Among 12 crystals that contain zirconium, we look for a formation energy of -0.648 eV/atom, within 0.100 eV/atom. One candidate at a time, LDA calculations in VASP give the formation energy. Previous calculations supply the mean nearest-neighbour distance for all candidates. We list them here.

| candidate | structure | mean nearest-neighbour distance (Å) |
|---|---|---|
| Ba6ZrSnO2 | P4/mmm | 2.891 |
| ZrTiO4 | P-4m2 | 1.980 |
| ZrTiTa2Si4 | Pmm2 | 2.598 |
| Zr2Ni2SiGe | Pmn2_1 | 2.462 |
| Zr4Bi5P3 | Pm | 2.780 |
| BaZrGe2 | Pmn2_1 | 2.763 |
| ZrNbO4 | P-4m2 | 2.058 |
| CaZr2PbO6 | P4/mmm | 2.203 |
| ZrVSi2 | P4/mmm | 2.531 |
| Zr2HfN3 | I4/mmm | 2.232 |
| SrCaZr2O6 | P4/mmm | 2.212 |
| Sc2ZrAs2Se2 | Pmmm | 2.647 |

The choice of candidates follows earlier results for crystals that contain zirconium, in which those with a larger mean nearest-neighbour distance mostly show a higher formation energy. We start with Sc2ZrAs2Se2, which gives -1.312 eV/atom. Too low, so we pick BaZrGe2, with a larger mean nearest-neighbour distance of 2.763 Å, and get -0.614 eV/atom. This crystal matches the target of -0.648 eV/atom, and the search ends.